This section determines the shear strain between [001] and [110] at which the mean nearest-neighbour distance of GaAs (zinc blende) reaches 2.4292 Å, within 0.0020 Å, using r2SCAN calculations in the unnamed plane-wave code. Calculations are available only at the settings 0, +2.25, +4.5 and +6.75 %.

A first calculation at 0 % yields 2.4538 Å. The value from the first run, made at the end of the available range, is too high. The search accordingly moves to the settings that remain on one side, beginning with +2.25 %, which gives 2.4417 Å. By a linear estimate through the last two points, the target lies at about +4.6 %. The next run therefore uses +4.5 % and gives 2.4302 Å. This satisfies the tolerance, which concludes the search.